At which biaxial strain in the (0001) plane does WMo2 (CdI2 type) reach a volume per atom of 15.332 Å³, within 0.020 Å³? We answer this with PBEsol calculations in VASP 6.6.1. The available settings are -1, -0.5, 0, +0.5 and +1 %, and runs are limited to these.

Starting at 0 %, the calculation yields 15.487 Å³. It is known that stretching a crystal usually gives it more volume. As the current value is too high, the search moves to -1 % and obtains 15.331 Å³. After two runs, -1 % gives 15.331 Å³, which meets the target of 15.332 Å³.